Sought: which of 8 crystals with the cubic perovskite structure has a band gap of 1.860 eV, within 0.070 eV. The band gap is calculated with vdW-DF-cx in VASP, one candidate at a time. Known volume per atom of the candidates, from previous calculations:

```
candidate	volume per atom (Å³)
SrTiO3	11.921
LaNbO3	13.372
BaNbO3	13.856
GeSnO3	12.975
TiGeO3	11.411
CaTiO3	11.445
HfGeO3	13.426
ZrGeO3	13.795
```

The choice was guided by earlier results for crystals with the cubic perovskite structure: where the volume per atom is larger, the band gap is mostly smaller.

The search starts with GeSnO3, for which a band gap of 1.737 eV is obtained. To bring the result up, SrTiO3 is calculated next, with a smaller volume per atom of 11.921 Å³. It gives 1.816 eV. This crystal is the one sought, and the search ends.